For CoIr2 (CdI2 type), the aim is a maximum atomic spin moment of 1.383 μB, within 0.004 μB, by adjusting the biaxial strain in the (0001) plane. Each run is calculated with LDA in SIESTA 5.4.2. The crystal structures had been relaxed beforehand with PBEsol. Runs could be performed at 0, +1, +2 and +3 % and at no other settings.

The search starts at 0 %, which gives 1.300 μB. The value from the first run, made at an extreme setting, lies below the target. With the search thus confined to one side, +2 % follows and gives 1.354 μB. Drawn through the last two runs, a straight line meets the target at about +3.1 %. The next run is at +3 %, the nearest setting, and gives 1.383 μB. With this value inside the tolerance, no further runs are needed.